Which of 9 crystals of space group I4/mmm has a density of 7.127 g/cm³, within 0.400 g/cm³? The density is calculated with r2SCAN in the unnamed plane-wave code, one candidate at a time. Each candidate's mean atomic mass is known in advance and listed below.

| candidate | mean atomic mass (u) |
|---|---|
| Sc2Al4FeGe2 | 44 |
| TaNb2W5 | 161 |
| Ba2HfSe2S2 | 96 |
| Al4Co2RhRu | 54 |
| Pt3Rh5 | 137 |
| Co2NiPt5 | 144 |
| Y2AlIn5 | 97 |
| HfTa3C4 | 96 |
| NbAl2 | 49 |

The choice is guided by earlier results for crystals of space group I4/mmm: where the mean atomic mass is higher, the density is mostly higher too.

First up: NbAl2, with a density of 4.995 g/cm³. Below target, so the search moves to a higher mean atomic mass: Ba2HfSe2S2 at 96 u gives 5.540 g/cm³. With the value too low, Y2AlIn5 is tried next for its higher mean atomic mass of 97 u. Result: 6.821 g/cm³. This crystal is the one sought, matching 7.127 g/cm³. The search ends after three runs.